The question here was which of the 11 crystals of space group R3m reaches a mean nearest-neighbour distance of 2.487 Å to within 0.030 Å. I used PBE in Quantum ESPRESSO and calculated the candidates one after the other.

The candidates and their known mean atomic mass are given in the following table.

```
candidate    mean atomic mass (u)
AlGa3BAs5                    62.2
Zr2Pt2SiGe                  112.2
ScTaPd2Pb2                  142.2
Cd6PbS7                      79.0
GaTlAsP                      95.0
K2Ba3Sr3                     94.1
Al2Ga2SbAs3                  67.5
TiCrCN                       31.5
Al3Ga2As5                    59.5
InBSbN                       65.3
CrWMoC2                      71.2
```

Earlier results for crystals of space group R3m show that those with a higher mean atomic mass mostly have a larger mean nearest-neighbour distance. I used this to guide my choice. I started with GaTlAsP, which gave 2.526 Å. Since the result was above the target, I moved to a lower mean atomic mass and tried K2Ba3Sr3 (94.1 u), which gave 4.301 Å. With K2Ba3Sr3, the search moved away from the target instead of closer, so the mean atomic mass is not all that counts. I still went on with the search. To bring the result down, I went to TiCrCN, which has a lower mean atomic mass (31.5 u). Its result was 2.070 Å. Since the result was below the target, I moved to a higher mean atomic mass and tried Al3Ga2As5 (59.5 u), which gave 2.483 Å. This crystal is the one I was looking for, so the search ended there.